## Finding the biaxial strain in the (111) plane that gives Ba2HfTiO6 (Fm-3m) a chosen volume per atom

The question is this. At what biaxial strain in the (111) plane does the volume per atom of Ba2HfTiO6 (Fm-3m) reach 13.11 Å³, within 0.03 Å³? We answer it with PBEsol calculations in VASP. Runs are only possible at -3, -2, -1 and 0 %.

A first calculation at 0 % gives 13.45 Å³. The result so far is too high. Physics gives a guide here: stretching a crystal usually gives it more volume. Following it, we choose -1 % and obtain 13.27 Å³. From the last two runs, a linear estimate gives roughly -1.9 %. The closest setting we can use is -2 %. There the value is 13.09 Å³. That lies within the tolerance. The search is complete after three runs.